## Search over biaxial strain in the (0001) plane for a target effective electron mass of LaLuAl2O6 (R32)

The aim is an effective electron mass of 2.425 mₑ for LaLuAl2O6 (R32), within 0.050 mₑ, and the biaxial strain in the (0001) plane needed for it is determined by calculation (PBE, VASP 6.6.1). The runs are limited to -2.4, -1.2, 0, +1.2 and +2.4 %, and no other settings can be calculated.

A first run was made at +1.2 %, giving 1.897 mₑ. A second run at -1.2 % was needed, because the value was too low and one run alone gives no direction. It yielded 1.539 mₑ. Since the last step moved away from the target, a run on the other side, at +2.4 %, was made and gave 2.435 mₑ. The tolerance is met, so the search is ended here.